We look for a crystal with a band gap of 2.55 eV, within 0.10 eV, among 9 crystals that contain germanium. Each candidate is calculated separately with LDA, using SIESTA. Structural relaxation was carried out in advance with PBEsol, and the values were calculated for those structures. Each candidate's mean atomic mass, which is already available, is given in the table below.

| candidate | structure | mean atomic mass (u) |
|---|---|---|
| SiGe | Pmma | 50 |
| Mn3Co2IrGe6 | Cmmm | 76 |
| CaGe3Se2S2 | P4/mmm | 60 |
| Ge3C | P3m1 | 57 |
| GeO2 | Fd-3m | 35 |
| Mg4Si2GeSnO12 | P1 | 27 |
| Ti3Co3Si2Ge | P-6 | 50 |
| Si3Ge | P3m1 | 39 |
| Hf3SiGe2N8 | C2/m | 59 |

The search is guided by a trend seen in earlier results for crystals that contain germanium, where a higher mean atomic mass mostly comes with a smaller band gap.

Starting with Ti3Co3Si2Ge, we obtain 0.00 eV. The result lies below the target, so the next choice is Mg4Si2GeSnO12, with a lower mean atomic mass of 27 u. This gives 2.78 eV. The value is above the target. The next candidate therefore has a higher mean atomic mass: GeO2, at 35 u, gives 2.56 eV. Its result matches the target of 2.55 eV within the tolerance, so the search stops after three runs with this crystal.